**The share of Se replaced by S that gives Sn3PbSe4 (Pm-3m) a chosen Young's modulus**

Task: find the share of Se replaced by S at which the Young's modulus of Sn3PbSe4 (Pm-3m) reaches 60.4 GPa, within 0.4 GPa. Calculations with PET-OMat-S in UPET 0.3.1 answer this. At 0, 25, 50, 75 and 100 % a run is possible, and at no other setting.

Starting at 0 % yields 57.6 GPa. Run one took an extreme setting and fell short. Settings on one side are all that is left. Trying 50 % gives 60.3 GPa. This lies within the tolerance. Done in two runs.